### A target maximum zone-centre phonon frequency without LO shift among crystals of space group Fm-3m

The task is to pick, from 11 crystals of space group Fm-3m, one with a maximum zone-centre phonon frequency without LO shift of 234 cm⁻¹, allowing 30 cm⁻¹ either way. The maximum zone-centre phonon frequency without LO shift of each candidate is calculated with PBE in VASP, one at a time.

We begin with what earlier calculations tell us: the mean nearest-neighbour distance of every candidate, shown in the table below.

```
candidate  mean nearest-neighbour distance (Å)
Ba2ZrPbO6                                2.293
LaMg3                                    3.249
Cs2RbInF6                                2.434
LaSc3                                    3.297
Ba2ZrNbO6                                2.234
Ag2SiF6                                  1.958
Ba2ZrSnO6                                2.277
LaAu3                                    3.090
Cs2NiF6                                  2.133
Sr2CaMoO6                                2.159
BaSrHf2O6                                2.258
```

To choose among the candidates, we relied on a trend seen in earlier results for crystals of space group Fm-3m: a larger mean nearest-neighbour distance mostly goes with a lower maximum zone-centre phonon frequency without LO shift.

1. The calculation for BaSrHf2O6, the first candidate, gives 812 cm⁻¹.
2. Since we are above the target, we look for a larger mean nearest-neighbour distance. For LaSc3 it is 3.297 Å, and the result is 180 cm⁻¹.
3. Drawing a straight line through the last two results, we expect the target near a mean nearest-neighbour distance of 3.208 Å. The closest remaining candidate is LaMg3 (3.249 Å), which yields 223 cm⁻¹.

This crystal fulfils the target of 234 cm⁻¹. It is the one we were looking for, found after three runs.